This entry records a search over biaxial strain in the (001) plane for H2O (I4_1/amd). The target is a volume per atom of 6.23 Å³, within 0.01 Å³, and each run is a PBE+D3(BJ) calculation in VASP. The available runs cover -1, -0.5, 0, +0.5 and +1 % and nothing in between.

At -0.5 % the result is 6.18 Å³. With the value too low, I used what is known from physics: stretching a crystal usually gives it more volume. That pointed me to +0.5 %, and the run gave 6.28 Å³. A linear estimate gives about 0.00 %. The nearest available setting is 0 %, and there the value is 6.23 Å³. That is within the tolerance, so I ended the search here after three runs.